## Finding the pressure at which Ta5NbN6 (Cm) has the required volume per atom

The aim is to find the pressure at which the volume per atom of Ta5NbN6 (Cm) comes to 11.34 Å³, within 0.04 Å³, using PBE calculations in CP2K 2026.2. Calculations can be carried out only at the following settings: 0, 5, 10 and 20 GPa.

Starting at 0 GPa, the result is 11.46 Å³.

At this stage the value is too high. Given that pressure lowers the volume per atom, 5 GPa is the setting to try next, and it gives 11.27 Å³.

No setting meets the tolerance. The target of 11.34 Å³ lies between the results for 0 GPa and 5 GPa, which are neighbouring settings, but neither result is close enough. The closest is 5 GPa, with 11.27 Å³. A straight line between the two results reaches the target at about 3.2 GPa.